Adjusting the pressure to give CuSbF4 (Cmmm) a chosen volume per atom

For CuSbF4 (Cmmm), the task is to find the pressure at which the volume per atom comes to 14.141 Å³, give or take 0.090 Å³. The runs were done with PBEsol in GPAW. One thing to be aware of is that the setting cannot be varied freely. Runs are possible at 0, 3, 6 and 12 GPa and at no other values.

I started at 6 GPa, which gives 13.630 Å³. The current result is too low, and pressure lowers the volume per atom. Putting those two together, the next setting to try was 3 GPa. It gave 14.128 Å³. That is close enough to 14.141 Å³, so no further runs were needed.